**Volume per atom of Rb2O (antifluorite) as a function of share of Rb replaced by Cs**

Runs with PBEsol in VASP are used to find the share of Rb replaced by Cs at which Rb2O (antifluorite) reaches a volume per atom of 25.146 Å³. A deviation of up to 0.200 Å³ is accepted. We can run at 0, 12.5, 50, 75 and 100 %. No other settings are possible.

First run: at 75 %, the value is 28.555 Å³. This lies above the target. A second run at 100 % should show which way to go. It yields 29.599 Å³. The last change made things worse. We switch to the other side and try 12.5 %. There the value is 25.674 Å³. A straight line through the two latest points suggests 1 %. Running at 0 %, as close as the settings allow, gives 25.073 Å³. The result lies within the tolerance. No further runs are needed.